Finding the isotropic strain at which PbTiO3 (cubic perovskite) reaches a target shortest interatomic distance

The question here is at which isotropic strain the shortest interatomic distance of PbTiO3 (cubic perovskite) reaches 1.992 Å, within 0.002 Å. Calculations with PBE in the unnamed plane-wave code are used to answer it. Within this work, runs are possible at -1.05, -0.68, 0, +0.43 and +1.2 % and at no other settings.

The first run, at -0.68 %, gives 1.970 Å. It is known that stretching the lattice lengthens the bonds. With the present value too low, the next run therefore uses 0 %, which yields 1.983 Å. Linear estimation from the last two runs gives about +0.47 %. Of the available settings, +0.43 % lies nearest, and it yields 1.992 Å. This is within the tolerance, so the search ends here.